## Searching among crystals that contain aluminium for a given minimum direct gap

The target is a minimum direct gap of 1.61 eV, within 0.20 eV, among 12 crystals that contain aluminium. Each candidate is calculated separately with PW91 in FLEUR MaX-R8.1. All structures had first been relaxed, using LDA.

Known values of mean atomic mass for the candidates:

```
candidate           mean atomic mass (u)
Al2AsP (P-4m2)                      40.0
AlSb (zinc blende)                  74.4
Al3InN4 (Cmmm)                      31.5
ZnAlBiS4 (I-4)                      61.4
AlAgO2 (R-3m)                       41.7
NaAlO2 (R-3m)                       20.5
Sc3AlN4 (Cmmm)                      27.2
AlN (wurtzite)                      20.5
Al3AsP2 (P3m1)                      36.3
ZnAlGaS4 (I-4)                      41.5
YScAlN3 (Imm2)                      33.8
LiAlO2 (R-3m)                       16.5
```

For crystals that contain aluminium, earlier results link a higher mean atomic mass to lower values of minimum direct gap in most cases, which guides the choice of candidate.

First comes LiAlO2, which gives 7.00 eV.

This is more than the target, which points toward a higher mean atomic mass. ZnAlBiS4, with 61.4 u, gives 1.90 eV.

The value is too high, so AlSb is tried next for its higher mean atomic mass of 74.4 u. It gives 1.61 eV.

That meets the target of 1.61 eV, and the search stops after three runs.